Question: which of 11 crystals that contain molybdenum reaches a formation energy of −0.1205 eV/atom, within 0.0300 eV/atom? I compute candidates one by one using PBE+D3(BJ) in the unnamed code. Earlier calculations supply the following mean nearest-neighbour distances for the candidates.

```
candidate      structure  mean nearest-neighbour distance (Å)
ReMoS4              Pmmn                                2.385
MoPBr             P6_3mc                                2.488
Mo2Te3Se            P3m1                                2.657
Pt2Mo2TeSe4S3       P3m1                                2.497
MoPI              P6_3mc                                2.548
W3MoTe8               Pm                                2.742
ReMo3S8             Pmm2                                2.391
MoTeS             P6_3mc                                2.516
WMoTe2S2           P-6m2                                2.567
V2WMoS8            P-6m2                                2.371
TiPdMoS6              Cm                                2.378
```

Among crystals that contain molybdenum, a larger mean nearest-neighbour distance has mostly gone with a higher formation energy in earlier results. This guides which candidate I try next. Starting with ReMo3S8, I obtain −0.8674 eV/atom. Below the target, so the next candidate should have a larger mean nearest-neighbour distance. Mo2Te3Se, at 2.657 Å, gives −0.3514 eV/atom. The result is below the target. Next is W3MoTe8, whose mean nearest-neighbour distance is larger at 2.742 Å. It gives −0.1219 eV/atom. The result is close enough to −0.1205 eV/atom. I take this crystal as the answer.